## Search among crystals of space group Fmm2 for a target maximum zone-centre phonon frequency without LO shift

This section searches 11 crystals of space group Fmm2 for a maximum zone-centre phonon frequency without LO shift of 519 cm⁻¹ ± 10 cm⁻¹. Calculations use MACE-MPA-0 in MACE, one candidate at a time.

Earlier calculations give the following volume per atom for each candidate.

| candidate | volume per atom (Å³) |
|---|---|
| Al3Cu2Pt | 14.369 |
| Fe2CoNiB2 | 8.907 |
| Hf3Nb5N8 | 11.059 |
| TiTaAl9W | 15.016 |
| Ta10SiGe5 | 16.400 |
| W3Si4Ge2 | 14.065 |
| Ta2W2C3N | 10.741 |
| La3GeN3O2 | 14.894 |
| Ta3MoSi2 | 15.512 |
| TiWMoSi6 | 13.482 |
| TaNb7C8 | 11.760 |

Earlier results for crystals of space group Fmm2 show that those with a larger volume per atom mostly have a lower maximum zone-centre phonon frequency without LO shift. This guides the choice of candidates. The first candidate is Al3Cu2Pt. Its maximum zone-centre phonon frequency without LO shift is 352 cm⁻¹. Too low. Next candidate with a smaller volume per atom: Hf3Nb5N8 (11.059 Å³), result 619 cm⁻¹. Fitting a straight line to the last two points gives a volume per atom of about 12.299 Å³. TaNb7C8, at 11.760 Å³, is the nearest match left. It yields 506 cm⁻¹. The search ended without a match. Based on the results so far and the rule that guided the search, the wanted crystal should have a volume per atom between 11.059 Å³ and 11.760 Å³. None of the untried candidates lies in that range. The closest result was that of TaNb7C8, at 506 cm⁻¹.